Find, with PBEsol in SIESTA, the strain along [1-100] under uniaxial stress that gives CuCSN (P6_3mc) a volume per atom of 16.78 Å³ within 0.01 Å³. The available settings are -2.4, -1.6, -0.8 and 0 %, and no others.

First, at -0.8 %, the result is 16.87 Å³.

Because stretching a crystal usually gives it more volume, a value that is too high calls for -1.6 %. Result: 16.83 Å³.

The last two runs, joined by a straight line, point to about -2.60 %. At -2.4 %, the closest available, the result is 16.78 Å³.

The result is close enough to 16.78 Å³, so the search is complete after three runs.